We search for the biaxial strain in the (001) plane at which the mean nearest-neighbour distance of NiAuSn8 (C222) equals 2.764 Å within 0.001 Å, using MACE-MPA-0 in MACE. Runs can only be done at 0, +1, +2 and +3 %. Nothing in between is available.

A first run at 0 % gives a value of 2.752 Å. So far the result is too low. It is known that stretching a crystal usually moves its atoms apart. This points to +2 % as the next setting, and it gives 2.764 Å. This meets the tolerance, which ends the search after two runs.